Goal: a shear modulus of 18.1 GPa, within 0.8 GPa, among 9 crystals of space group P-4m2 that contain phosphorus. Method: PBEsol in VASP 6.6.1, applied to one candidate after another. The following table lists the formation energy of the candidates. All values come from earlier calculations.

| candidate | formation energy (eV/atom) |
|---|---|
| In3CuP2Te2 | -0.2016 |
| In3AsP2 | -0.1940 |
| Ga3CuP2Se2 | -0.4242 |
| Al2SbP | -0.2733 |
| Ga3CuP2Te2 | -0.2832 |
| In3AgP2Te2 | -0.1872 |
| In2BiP | 0.0072 |
| In3AuP2Te2 | -0.1628 |
| AlGa3As2P2 | -0.3935 |

We know something from earlier results. In crystals of space group P-4m2 that contain phosphorus, the shear modulus is mostly lower when the formation energy is higher. The search uses this. The first candidate is In3AgP2Te2. Its shear modulus comes out as 19.8 GPa. The result is too high. In3AuP2Te2 has a higher formation energy, namely -0.1628 eV/atom. It comes out at 20.2 GPa. This goes against the rule of thumb: In3AuP2Te2 lies further from the target. The formation energy alone does not decide the outcome. We go on. We are above the target. We pick a crystal with a higher formation energy. That is In2BiP, with 0.0072 eV/atom, and it gives 17.8 GPa. That crystal meets the target of 18.1 GPa. The search ends after three runs.